## Finding the right pressure for the density of Pt2Si (I4/mmm)

Our aim was to tune the pressure until the density of Pt2Si (I4/mmm) came within 0.020 g/cm³ of 14.983 g/cm³. All runs were done in the unnamed plane-wave code with r2SCAN. The calculations could be done at 0, 1.5, 3 and 6 GPa only.

The first run, at 1.5 GPa, gives 15.084 g/cm³. So far the value is too high. We know that pressure raises the density, so the next step was 0 GPa, which gave 14.985 g/cm³. This is close enough to 14.983 g/cm³, and we are done after two runs.